This entry seeks the biaxial strain in the (110) plane at which TbTe (rock salt) has an in-plane stress of -2.00 GPa. A deviation of 0.20 GPa is accepted. The runs use MACE-MPA-0 in MACE 0.3.16. The permitted settings are -2, -1, +1 and +2 %. Runs at other settings are not possible.

Run one is at -1 %. It gives -0.95 GPa.

The result up to now is too high. The relevant fact is that more stretching needs more tensile stress. This points toward -2 %. At -2 % the value is -2.02 GPa. The result matches the target of -2.00 GPa within the tolerance. The search stops after two runs.